Screening crystals with the cubic perovskite structure for a given value of minimum direct gap

Among 13 crystals with the cubic perovskite structure, the aim is to find a crystal with a minimum direct gap of 6.63 eV, within 0.30 eV. The calculations use PBE0@PBE in GPAW and treat one candidate at a time. The calculations start from structures that had been relaxed beforehand with r2SCAN. The candidates are listed below together with their known mean atomic masses.

```
candidate  mean atomic mass (u)
KZnF3                      32.3
RbCaF3                     36.5
BaZrO3                     55.3
KCaF3                      27.2
SrHfO3                     62.8
CsCaBr3                    82.5
CsPbBr3                   116.0
HfPbO3                     86.7
MgZrO3                     32.7
CsPbI3                    144.2
CsCaF3                     46.0
SnPbO3                     74.8
HfSnO3                     69.0
```

Since earlier results for crystals with the cubic perovskite structure show that those with a higher mean atomic mass mostly have a smaller minimum direct gap, the mean atomic mass of each candidate offered a guide to where its minimum direct gap would lie. The search starts with KCaF3, which gives a minimum direct gap of 9.35 eV. The result is too high. Turning to a higher mean atomic mass, the next candidate is SrHfO3 (62.8 u), which gives 6.57 eV. With a value of 6.57 eV, SrHfO3 meets the target of 6.63 eV, after two runs in total.